## Finding the strain along [111] under uniaxial stress that gives Cu2O (Pn-3m) the wanted maximum zone-centre phonon frequency without LO shift

Here the target is a maximum zone-centre phonon frequency without LO shift of 713.36 cm⁻¹ for Cu2O (Pn-3m), within 0.80 cm⁻¹, and the quantity we vary is the strain along [111] under uniaxial stress. Calculations are done with rigid-ion Morse in LAMMPS. Keep in mind that calculations are available only at -3, -1.5, 0, +1.5 and +3 %, so the answer has to be one of these settings.

The calculation at 0 % comes out at 705.99 cm⁻¹. This is too low, and one run does not tell us which way to go. A second run at +3 % gives 702.08 cm⁻¹. The direction was wrong. On the other side, at -1.5 %, we find 712.97 cm⁻¹. This meets the target of 713.36 cm⁻¹ within the tolerance, so no further runs are needed.